We looked for a crystal with a minimum direct gap of 1.507 eV, within 0.060 eV, among 10 crystals that contain antimony. Each candidate was calculated in turn with HSE06 in VASP 6.6.1. Relaxation of the crystal structures had been carried out earlier, with PBE. The mean atomic mass of each candidate was already known and is listed in the following table.

| candidate | mean atomic mass (u) |
|---|---|
| Ga3Sb2P (I-4m2) | 80.6 |
| Li3SbTe4O12 (P1) | 42.2 |
| KMgSb (P4/nmm) | 61.7 |
| Al2Ga3SbAs4 (R3m) | 68.5 |
| Al3Sb2P (I-4m2) | 59.2 |
| Al2Ga2SbAs3 (R3m) | 67.5 |
| CuSbS2 (Pnma) | 62.4 |
| In3Sb2P (I-4m2) | 103.2 |
| Ga6SbAs4P (R3) | 72.6 |
| K2AgSb (Cmcm) | 77.0 |

For crystals that contain antimony, earlier work had found that the minimum direct gap tended to be smaller when the mean atomic mass was higher. This served as a guide in choosing candidates.

1. Starting with Ga3Sb2P, the calculation gave 0.689 eV.
2. Too low a value led to Al2Ga3SbAs4, whose mean atomic mass of 68.5 u was lower. The calculation gave 0.600 eV.
3. Against expectation, the result for Al2Ga3SbAs4 lay further from the target, showing that the mean atomic mass was not all that counted. Further candidates followed. As the value was below the target, Al3Sb2P was calculated next, having a lower mean atomic mass, 59.2 u. It gave 1.524 eV.

The crystal examined last was accordingly the one being looked for.